Finding the biaxial strain in the (0001) plane that gives InN (wurtzite) a target maximum zone-centre phonon frequency without LO shift

I look for the biaxial strain in the (0001) plane that gives InN (wurtzite) a maximum zone-centre phonon frequency without LO shift of 539.14 cm⁻¹, within 1.00 cm⁻¹. Method: PBEsol, run in VASP 6.6.1. My choice is limited to 0, +0.75, +1.5 and +2.25 %.

First run, at 0 %: 560.97 cm⁻¹. I started at one end of the available settings and the value was too high. Every remaining setting lies on one side. With +1.5 % the value is 545.86 cm⁻¹. The last two points, joined by a straight line, put the target near +2.17 %. Closest available: +2.25 %. It gives 538.53 cm⁻¹. That meets the target of 539.14 cm⁻¹, and I end the search.

The table lists every run so far, in the order of execution.

| strain (%) | max. phonon at Γ, no LO shift (cm⁻¹) |
|---|---|
| 0 | 560.97 |
| 1.5 | 545.86 |
| 2.25 | 538.53 |